At which biaxial strain in the (100) plane does the mean nearest-neighbour distance of ZrHfN2 (P4/mmm) attain 2.264 Å, within a tolerance of 0.001 Å? This question is addressed by PBEsol calculations in VASP 6.6.1. In the present work, only the settings 0, +1, +2 and +3 % were accessible to calculation.

At 0 %, the first result is 2.260 Å. The current value is too low. As stretching a crystal usually moves its atoms apart, the appropriate next setting is +2 %, for which the calculation returned 2.268 Å. A straight line through the last two runs reaches the target at approximately +1.0 %. The nearest available setting, +1 %, gives 2.264 Å. This falls within the tolerance, and the search is accordingly concluded.